## The share of N replaced by As at which AlGaIn2N4 (Pm) reaches a target mean nearest-neighbour distance

We ask at which share of N replaced by As the mean nearest-neighbour distance of AlGaIn2N4 (Pm) reaches 2.168 Å within 0.030 Å, and answer this with MACE-MPA-0 calculations in MACE. We compute this quantity only at 0, 25, 50, 75 and 100 %.

We start at 75 % and obtain 2.270 Å.
A second run at 25 % gives 2.055 Å. It is needed because the first value is too high and one run does not show which way to move.
From a linear estimate, the target lies at about 51 %. The nearest setting we can use is 50 %, and it yields 2.151 Å.
The result meets the tolerance, and no further runs are needed.

The following table collects every run in the order we carried it out.

```
share replaced (%)  mean nearest-neighbour distance (Å)
75                                                2.270
25                                                2.055
50                                                2.151
```